The task is to find, among 9 crystals of the Cu3Au type, a crystal whose density of states near the Fermi level is 1.263 states/eV per atom, allowing a deviation of 0.030 states/eV per atom. We calculate the candidates one after another with RPBE in GPAW.

The following table gives the volume per atom for every candidate. These values were obtained in earlier calculations.

```
candidate  volume per atom (Å³)
LaPd3                    19.572
LaPb3                    31.806
VPd3                     15.185
HfRh3                    15.741
LaBi3                    32.620
AuPd3                    16.472
ScPd3                    16.506
LaIn3                    28.348
Fe3Pt                    13.522
```

Among crystals of the Cu3Au type, a larger volume per atom has mostly gone together with a lower density of states near the Fermi level in earlier results. This helps us decide which candidate to try next. For the first run we choose LaPd3, and obtain 0.255 states/eV per atom. The result falls short of the target. Following the rule of thumb, we move to a smaller volume per atom and calculate VPd3, whose volume per atom is 15.185 Å³. The result is 1.270 states/eV per atom. This is the crystal we were looking for, and the search ends here after two runs.